**Determination of the strain along [1-100] under uniaxial stress required for a target band gap in AlBN2 (P3m1)**

For AlBN2 (P3m1), the strain along [1-100] under uniaxial stress required to bring the band gap to 4.13 eV, within 0.01 eV, was established by a series of PBE calculations with VASP. The search is limited to the values -2.25, -1.5, -0.75 and 0 %, at which calculations can be performed.

The first calculation, performed at 0 %, yielded 4.24 eV.

The first run sat at the edge of the available settings and exceeded the target. The search therefore moved inward to −1.5 %, where the result was 4.13 eV.

This result agrees with the target within the tolerance, so that no further runs were required.